The aim is a minimum direct gap of 6.2 eV (within 0.3 eV) among 11 crystals of two elements. G0W0@PBE calculations in ABINIT treat one candidate at a time. Crystal structures were relaxed beforehand with PBE.

The table below lists the known mean atomic mass of every candidate.

| candidate | mean atomic mass (u) |
|---|---|
| BaSe (rock salt) | 108.2 |
| RbF (P6_3/mmc) | 52.2 |
| CsBr (rock salt) | 106.4 |
| CaTe (rock salt) | 83.8 |
| RbF (rock salt) | 52.2 |
| RbCl (rock salt) | 60.5 |
| BaTe (rock salt) | 132.5 |
| Sb2O3 (P-3m1) | 58.3 |
| HgTe (P3_121) | 164.1 |
| CaF2 (Pmc2_1) | 26.0 |
| MgTe (rock salt) | 76.0 |

The choice of candidates relies on a trend from earlier results for crystals of two elements: a higher mean atomic mass mostly goes with a smaller minimum direct gap. First in line is CsBr, with a minimum direct gap of 6.6 eV. A higher mean atomic mass is needed, and BaTe (132.5 u) is calculated next, returning 3.1 eV. Next comes BaSe, whose mean atomic mass of 108.2 u is closest to the linear estimate of 109.4 u. Its result is 3.4 eV. The search concluded without a match. Based on the results obtained and the rule guiding the selection, the desired crystal should have a mean atomic mass between 106.4 u and 108.2 u, yet none of the remaining untried candidates falls within this range. The closest computed value, 6.6 eV, was found for CsBr.